Runs with PBEsol in VASP are used to find the strain along [100] under uniaxial stress at which TiTaC2 (P4/mmm) has a density of 10.010 g/cm³, to within 0.007 g/cm³. Calculations are available only at the following settings: 0, +0.8, +1.6 and +2.4 %.

The first run, at +2.4 %, gives 9.880 g/cm³. Because stretching a crystal usually lowers its density, a value that is too low points the search towards +1.6 %, where the result is 9.924 g/cm³. A straight line through the last two runs reaches the target at about +0.04 %. The nearest available setting is 0 %, which gives 10.013 g/cm³. The result agrees with the target of 10.010 g/cm³ within the tolerance, so the search stops here.